I am searching 12 films with (010) faces for an ionisation energy of 5.8 eV, within 0.1 eV, calculating one candidate at a time with PBE in GPAW. Geometries: relaxed earlier with r2SCAN, then kept fixed for these calculations.

From earlier calculations I already have the band gap of each candidate:

```
candidate,crystal structure,film,band gap (eV)
RbO(010),Immm,11.9 Å,1.088
InAlN2(010),Pna2_1,10.0 Å,1.265
GeSnTe2(010),Cm,12.9 Å,0.657
AlGaIn2P4(010),Cm,10.1 Å,1.161
ZrGeO4(010),Cmmm,13.4 Å,1.287
Zn2SnO4(010),Pbam,14.6 Å,1.342
AlGa3P2N2(010),Cm,8.8 Å,1.407
Al2GaSb2As(010),Imm2,19.1 Å,0.532
CaCl2(010),Pnnm,6.5 Å,5.259
Ga3Sb2P(010),Imm2,12.5 Å,0.337
Ta2O5(010),Cmmm,6.6 Å,1.730
Zn2BeSeS2(010),Imm2,11.1 Å,2.668
```

I go by a trend among films with (010) faces: a larger band gap usually comes with a higher ionisation energy.

I started with GeSnTe2(010) and got 4.7 eV.

That is too low, so next is a crystal with a larger band gap: Ta2O5(010), at 1.730 eV. It gives 5.6 eV.

Below target. Next candidate: Zn2BeSeS2(010), band gap 2.668 eV, which is larger. It gives 5.8 eV.

Close enough to 5.8 eV. This is the one.